It is to be determined which of 14 point defects in crystals that contain oxygen reaches a substitution energy of 4.794 eV, with a tolerance of 0.200 eV. The calculations are run one candidate at a time in the unnamed plane-wave code, with PBEsol. The change in volume per atom of each candidate, known from earlier calculations, is listed in the table below.

| candidate | crystal structure | defect | change in volume (%) |
|---|---|---|---|
| AlGa2InO6 | Cm | Co-doped, cell of 30 atoms | 0.1 |
| Sc3Zn2InO8 | Cm | Zr-doped, cell of 28 atoms | 1.3 |
| Sc2GaInO6 | R3 | Cd-doped, cell of 40 atoms | 2.4 |
| Mg2VO4 | spinel | Fe-doped, cell of 28 atoms | 0.4 |
| Bi2TeO2 | I4/mmm | Sn-doped, cell of 25 atoms | 0.4 |
| InAgO2 | R-3m | Ge-doped, cell of 28 atoms | −2.1 |
| Mg3Nb6O11 | P-3m1 | Ti-doped, cell of 40 atoms | −0.8 |
| Zr2HfTiO8 | P2 | F-doped, cell of 48 atoms | 0.7 |
| MgO2 | Pa-3 | B-doped, cell of 48 atoms | 1.8 |
| Ca2Ga2O5 | Ima2 | S-doped, cell of 36 atoms | 4.5 |
| RuO2 | Pa-3 | H-doped, cell of 24 atoms | −0.5 |
| Ta2VO6 | P4_2/mnm | Sb-doped, cell of 36 atoms | 1.3 |
| ZrHfSiGeO8 | I-4 | Ta-doped, cell of 48 atoms | −0.5 |
| ScTaO4 | P2/c | Pb-doped, cell of 24 atoms | 3.7 |

Earlier results for point defects in crystals that contain oxygen show that those with a larger change in volume per atom mostly have a higher substitution energy. This was used to guide the choice of candidates.

The first candidate is Zr-doped Sc3Zn2InO8, for which 1.450 eV is obtained. The result is below the target. Pb-doped ScTaO4, whose change in volume per atom is larger (3.7 %), is calculated next, and 7.642 eV is obtained. Following a straight line through the last two results, a change in volume per atom of about 2.6 % should fit. Cd-doped Sc2GaInO6, with 2.4 %, is the nearest remaining and gives 3.945 eV. Search outcome: no match. According to the guiding rule and the values computed so far, the wanted crystal should have a change in volume per atom in the range 2.4 % to 3.7 %. No candidate left untested falls within this range. The closest value, 3.945 eV, was given by Cd-doped Sc2GaInO6.